Using PBE in Quantum ESPRESSO 7.5, we calculate the Fermi velocity of 8 crystals of space group P-6m2 one by one until we find a value within 0.1 ×10⁵ m/s of 4.2 ×10⁵ m/s.

The table below lists the mean nearest-neighbour distance of each candidate, taken from earlier calculations.

```
candidate  mean nearest-neighbour distance (Å)
TiPbN2                                   2.229
TaNbPC                                   2.330
BaPbP                                    3.129
SrPbP                                    3.066
ZrNbN2                                   2.236
Sn2TeSe                                  3.106
CaPbP                                    3.005
TiVC2                                    2.042
```

Among crystals of space group P-6m2, a larger mean nearest-neighbour distance has mostly gone with a higher Fermi velocity in earlier results, and this guides which candidate to try next.

1. The first candidate is TaNbPC, and its Fermi velocity comes out at 4.8 ×10⁵ m/s.
2. Since the value is too high, the next choice is TiVC2, whose mean nearest-neighbour distance of 2.042 Å is smaller. It yields 4.2 ×10⁵ m/s.

This crystal meets the target of 4.2 ×10⁵ m/s within the tolerance, so it is the one we were looking for, found after two runs.